For Li2WGeO6 (R-3), the question was at which biaxial strain in the (10-10) plane its minimum direct gap would equal 2.74 eV, to within 0.02 eV. Runs with LDA in SIESTA 5.4.2 were made to answer it. The calculations were restricted to the settings 0, +1.2, +2.4 and +3.6 %, and no other values were accessible.

The first run, at 0 %, gave 3.07 eV. Since the first run was at the limit of the range and gave too high a value, every remaining candidate lay on one side of it. The following run used +2.4 % and returned 2.87 eV. Drawing a straight line through the last two results placed the target near +4.0 %. The closest setting available was +3.6 %, and it gave 2.75 eV. That value was close enough to 2.74 eV, and no further runs were made. In total the search took three runs.